Target volume per atom in crystals of space group Cm that contain phosphorus

The question is which of 10 crystals of space group Cm that contain phosphorus has a volume per atom of 27.6 Å³, within 0.6 Å³. The volume per atom is calculated with PBEsol in Quantum ESPRESSO 7.5, one candidate after the other. Candidates and their known mean atomic mass:

| candidate | mean atomic mass (u) |
|---|---|
| Nb2AsP | 73 |
| In2PN | 69 |
| WMoAsP3 | 75 |
| Ga2PN | 46 |
| Ga2In4SbAs2P3 | 80 |
| Al2B2PN3 | 19 |
| Al2PN | 25 |
| MgVPO6 | 22 |
| AlIn2AsP2 | 66 |
| AlIn4SbAs5P | 84 |

Among crystals of space group Cm that contain phosphorus, a higher mean atomic mass mostly goes with a larger volume per atom. Earlier results show this, and the search uses it. First we calculate AlIn2AsP2. The volume per atom is 24.4 Å³. Below the target, so we move to a higher mean atomic mass. Ga2In4SbAs2P3 has 80 u and gives 25.8 Å³. Too low. We pick a candidate with a higher mean atomic mass, AlIn4SbAs5P (84 u). The result is 27.4 Å³. This crystal is the match. The search took three runs.